## Search of films that contain aluminium for a crystal of given band gap

Question: which of 15 films that contain aluminium reaches a band gap of 3.306 eV, within 0.200 eV? I compute candidates one by one using PBE in VASP. Earlier calculations give the mean nearest-neighbour distance of each candidate:

<table>
<tr><th>candidate</th><th>crystal structure</th><th>film</th><th>mean nearest-neighbour distance (Å)</th></tr>
<tr><td>Al2GaAs3(010)</td><td>Imm2</td><td>6.1 Å</td><td>2.472</td></tr>
<tr><td>Al3SbAs2(100)</td><td>I-4m2</td><td>8.3 Å</td><td>2.502</td></tr>
<tr><td>Al3Rh(110)</td><td>P4/mmm</td><td>8.1 Å</td><td>2.624</td></tr>
<tr><td>AlPt(110)</td><td>P4/mmm</td><td>13.7 Å</td><td>2.634</td></tr>
<tr><td>AlN(001)</td><td>rock salt</td><td>6.1 Å</td><td>2.019</td></tr>
<tr><td>Sc2AlN3(001)</td><td>C2/m</td><td>11.8 Å</td><td>2.081</td></tr>
<tr><td>ScAlInN3(100)</td><td>–</td><td>10 Å, Sc at the surface</td><td>1.975</td></tr>
<tr><td>AlAs(110)</td><td>zinc blende</td><td>22.3 Å</td><td>2.471</td></tr>
<tr><td>Al4GaSbAs4(11-20)</td><td>R3m</td><td>4.1 Å</td><td>2.446</td></tr>
<tr><td>AlAu4(311)</td><td>–</td><td>12 Å, Al at the surface</td><td>2.703</td></tr>
<tr><td>YAlO3(11-20)</td><td>R-3c</td><td>5.3 Å</td><td>1.928</td></tr>
<tr><td>Al2Ga3As3P2(100)</td><td>Imm2</td><td>6.0 Å</td><td>2.403</td></tr>
<tr><td>ZnAl4Cu(100)</td><td>I422</td><td>12.4 Å</td><td>2.542</td></tr>
<tr><td>Al2Cu3(001)</td><td>C2/m</td><td>8.6 Å</td><td>2.503</td></tr>
<tr><td>LaAlO3(11-20)</td><td>R-3c</td><td>10.8 Å</td><td>1.985</td></tr>
</table>

Guide for the choice: in earlier results for films that contain aluminium, crystals with a larger mean nearest-neighbour distance have mostly had a smaller band gap. The search begins with LaAlO3(11-20), with a band gap of 3.779 eV. That is too high, so I turn to a crystal with a larger mean nearest-neighbour distance: Sc2AlN3(001), at 2.081 Å. It gives 0.824 eV. Fitting a straight line to the last two results gives a mean nearest-neighbour distance of about 2.000 Å. The nearest candidate left is AlN(001), at 2.019 Å, which gives 3.169 eV. It matches the target of 3.306 eV, and I stop after three runs.